Defect formation energy as a criterion for choosing among platinum vacancies

Calculations with PBE in the unnamed code are made, one candidate after another, to find which of 12 platinum vacancies reaches a defect formation energy of 2.09 eV within 0.10 eV. Earlier calculations provide the outward shift of the neighbours for every candidate. These values are given in the following table.

```
candidate   crystal structure                                      defect  mean outward shift of neighbours (Å)
FeHgPt2                P4/mmm                Pt vacancy, cell of 31 atoms                                 -0.03
Pt                        fcc                Pt vacancy, cell of 26 atoms                                 -0.06
FePt3                  P4/mmm  Pt vacancy (site 2 of 2), cell of 31 atoms                                 -0.06
CoPt3Si4                   Pm  Pt vacancy (site 2 of 3), cell of 31 atoms                                 -0.13
TiPtSn           half-Heusler                Pt vacancy, cell of 23 atoms                                 -0.10
Al3Pt2                  P-3m1                Pt vacancy, cell of 44 atoms                                 -0.02
Pt2Si3               P6_3/mmc                Pt vacancy, cell of 29 atoms                                 -0.14
Cs2PtCl6                Fm-3m                Pt vacancy, cell of 35 atoms                                 -0.25
PtRh                   P4/mmm                Pt vacancy, cell of 31 atoms                                 -0.06
PtSb2                    Pa-3                Pt vacancy, cell of 23 atoms                                 -0.10
NiPt                   P4/mmm                Pt vacancy, cell of 31 atoms                                 -0.06
NiPtIr2Si4                 Pm                Pt vacancy, cell of 31 atoms                                 -0.07
```

The selection is guided by a trend found earlier for platinum vacancies: those with a larger outward shift of the neighbours tend to have a lower defect formation energy.

The search begins with the Pt vacancy in Pt2Si3. Its defect formation energy is calculated to be 2.35 eV. Being too high, this result points to a crystal with a larger outward shift of the neighbours. The choice falls on the Pt vacancy in CoPt3Si4 (-0.13 Å), which yields 2.12 eV. Since this result is within the tolerance, the crystal in question is the one looked for.